At what biaxial strain in the (0001) plane does the strain normal to the plane of HfNb4C3 (P6_3/mmc) reach -1.1 % within 0.2 %? Runs with PET-OMAD-S in UPET 0.3.1 settle this. Calculations are available only at -3, -1.5, +1.5 and +3 %, so the answer must be chosen from these settings.

The search begins at -3 % with a value of 2.4 %. Because a crystal that is stretched in a plane usually gets thinner across it, a value that is too high calls for a move to -1.5 %. That setting gives 1.2 %. From a linear estimate based on the last two runs, the target should lie near +1.4 %. The run at +1.5 %, the nearest available setting, gives -1.2 %. The result is within the tolerance, which ends the search after three runs.

All runs discussed so far are collected in the following table in chronological order.

| strain (%) | normal strain (%) |
|---|---|
| -3 | 2.4 |
| -1.5 | 1.2 |
| 1.5 | -1.2 |